We search 10 crystals of space group Im-3m that contain ruthenium for one with an entropy at 298 K of 24.1 J/(K·mol of atoms), within 0.3 J/(K·mol of atoms). One candidate at a time is calculated with PET-OMAD-S in UPET.

The following table shows each candidate with its known mean atomic mass.

| candidate | mean atomic mass (u) |
|---|---|
| Al3Ru4Si | 64 |
| Ru3OsSi4 | 76 |
| Al4Co3Ru | 48 |
| TiRu4Si3 | 67 |
| ScZr3Ru4 | 90 |
| Ti4Be3Ru | 40 |
| Al4CoRu3 | 59 |
| Sc4CuRu3 | 68 |
| ScTi3Ru4 | 74 |
| Al4Ru3Os | 75 |

Among crystals of space group Im-3m that contain ruthenium, a higher mean atomic mass mostly goes with a higher entropy at 298 K, as earlier results show. We use this to choose among the candidates.

Starting with Al3Ru4Si, we obtain 24.7 J/(K·mol of atoms). The value exceeds the target, so a crystal with a lower mean atomic mass comes next. For Al4CoRu3, with 59 u, the result is 24.0 J/(K·mol of atoms). The result lies within the tolerance around the target, which makes this crystal the answer to the search.